Finding a target formation energy among crystals of space group R32

Using r2SCAN in the unnamed plane-wave code, I compute the formation energy of one candidate after another among 12 crystals of space group R32 until one is at -3.26 eV/atom to within 0.10 eV/atom.

For each candidate I already have the mean atomic mass:

```
candidate  mean atomic mass (u)
SrGeO3                       42
ScInO3                       42
AlBiO3                       57
LaScAl2O6                    33
Ta3Al2W3                    144
CaHfAl2O6                    37
SrHfAl2O6                    42
Al2Ru3Mo3                    81
SrGeS3                       51
SrGeSe3                      79
TaMo2N3                      69
Zr3TeS2                      78
```

Earlier results for crystals of space group R32 show that those with a higher mean atomic mass mostly have a higher formation energy. I use this to choose the next candidate.

Starting with SrGeSe3, I get a formation energy of -0.78 eV/atom. The result is above the target, so I picked LaScAl2O6, with a lower mean atomic mass of 33 u. Result: -3.49 eV/atom. The last two results point, along a straight line, to a mean atomic mass near 37 u. I ran CaHfAl2O6, whose mean atomic mass is 37 u, and got -3.34 eV/atom. This is within tolerance, so the search ends here after three runs.